Tuning the mean nearest-neighbour distance of Ge2SnN4 (Imma): a search over biaxial strain in the (001) plane

At which biaxial strain in the (001) plane does the mean nearest-neighbour distance of Ge2SnN4 (Imma) come to 1.964 Å, within 0.001 Å? Calculations with PET-MAD-S 1.6, run in UPET 0.3.1, are used to find out. Calculations are available only at -0.75, 0, +0.75 and +1.5 %.

The first run, at 0 %, gives 1.959 Å. At this stage the result is too low. It is known that stretching a crystal usually moves its atoms apart, so the search moved to +0.75 %, which gave 1.964 Å. This meets the target within the tolerance, so the search is complete after two runs.